In this example, runs with MACE-MPA-0 in MACE are made at different settings of strain along [001] under uniaxial stress until the mean nearest-neighbour distance of TaW3Si8 (I4/mmm) lies within 0.001 Å of 2.629 Å. Runs can be carried out at 0, +1, +2 and +3 %, and at no other setting.

Starting at 0 %, the calculation gives 2.621 Å. The value so far is too low. Since stretching a crystal usually moves its atoms apart, the next setting is +1 %, which gives 2.625 Å.

A linear estimate gives about +2.0 %. The next run uses the nearest available setting, +2 %, and yields 2.628 Å. This meets the target of 2.629 Å within the tolerance. The search is complete.